The task is to find the biaxial strain in the (100) plane at which Ni2CuRu2 (C2/m) has a density of 10.87 g/cm³, to within 0.01 g/cm³, using calculations with PBEsol in VASP. Only -2.4, -1.6, -0.8 and 0 % are available as settings for the runs, and any answer must be chosen from among them.

Our first run is at 0 %, and it comes out at 10.70 g/cm³. Since the value is too low and stretching a crystal usually lowers its density, there is no need to test settings on the other side. The next run, at -0.8 %, produces 10.79 g/cm³. If we draw a straight line through the two most recent results, it meets the target near -1.51 %. We therefore run at -1.6 %, the closest setting we can use, and get 10.87 g/cm³. This lies within the tolerance of the target, so the search ends here.